This record addresses the following question: at which pressure does the density of Mo3Ge (Pm-3n) reach 10.102 g/cm³, within 0.010 g/cm³? The answer is determined by calculations with r2SCAN in VASP 6.6.1. Calculations are available only at the following settings: 0, 1.5, 3, 4.5 and 6 GPa.

The first run, at 1.5 GPa, gives 9.986 g/cm³.
As pressure raises the density, and the value obtained so far was too low, the search continued with 4.5 GPa. The result was 10.099 g/cm³.
This is within the tolerance, and the search ends here.